**Screening of crystals that contain magnesium for a wanted formation energy**

To identify which of 14 crystals that contain magnesium reaches a formation energy of −0.84 eV/atom, within 0.07 eV/atom, the candidates are calculated in turn with PBE in VASP 6.6.1. Earlier calculations give the following values of the mean nearest-neighbour distance for the candidates.

```
candidate            mean nearest-neighbour distance (Å)
Lu2MgC2 (P-3m1)                                     2.46
MgCu2SnSe4 (C2/m)                                   2.59
Mg2CdSn2S5 (I4/mmm)                                 2.65
MgGaInO4 (R3m)                                      2.01
Mg5TeSe4 (I-4m2)                                    2.62
MgZn2O3 (C222)                                      1.99
MgMn2Al4Ni (Pmmm)                                   2.61
Mg2Cd4SeS5 (P3m1)                                   2.53
MgZr2TiBi2 (Immm)                                   2.99
Li2Mg4NiPt (R-3m)                                   2.75
Na2MgC2O6 (R-3)                                     1.56
Mg2VAlO6 (Cc)                                       1.80
Mg2SeS (P-4m2)                                      2.51
MgSnTeSe (P3m1)                                     2.75
```

Among crystals that contain magnesium, a higher formation energy is mostly seen where the mean nearest-neighbour distance is larger, according to earlier results. This guides the selection.

1. The first candidate is Mg2SeS, for which a formation energy of −1.33 eV/atom is obtained.
2. Too low a value is obtained, so the search moves to a larger mean nearest-neighbour distance. For Li2Mg4NiPt, with 2.75 Å, the result is −0.38 eV/atom.
3. Linear estimation from the last two results gives a mean nearest-neighbour distance of about 2.63 Å. The nearest remaining candidate, Mg5TeSe4 (2.62 Å), is calculated and gives −1.17 eV/atom.
4. The last two results, joined by a straight line, suggest a mean nearest-neighbour distance of about 2.67 Å. Among those left, Mg2CdSn2S5 (2.65 Å) is closest, and it gives −0.77 eV/atom.

The target is met by this crystal, so no further candidates are examined.